The pressure at which the lattice parameter c of Al2AsP (R3m) reaches 19.132 Å, within 0.009 Å, is sought by calculations with GFN1-xTB in tblite. Runs are restricted to 0, 0.5, 1, 1.5 and 2 GPa.

The first run, at 0 GPa, gives 19.221 Å.

The value obtained so far is too high. Since pressure usually shortens the lattice parameters, 0.5 GPa was run next, and 19.174 Å was obtained.

A straight line through the last two runs reaches the target at about 0.95 GPa. The nearest available setting, 1 GPa, gives 19.129 Å.

The tolerance is met, and the search is concluded after three runs.